The minimum direct gap of LiNbO3 (R-3c) should come to 4.68 eV, within 0.01 eV. I searched for the pressure that does this, using HSE06@PBE in GPAW. Before these runs, the structures were relaxed with a different method, PBEsol. We can only run it at 0, 2.5, 5 and 10 GPa.

I began with a run at 0 GPa. It came out at 4.61 eV.

My first run was at an end of the range. The value came out too low. That leaves settings on one side only, so I moved to 5 GPa. It gives 4.68 eV.

This lies within the tolerance of the target. The search took two runs.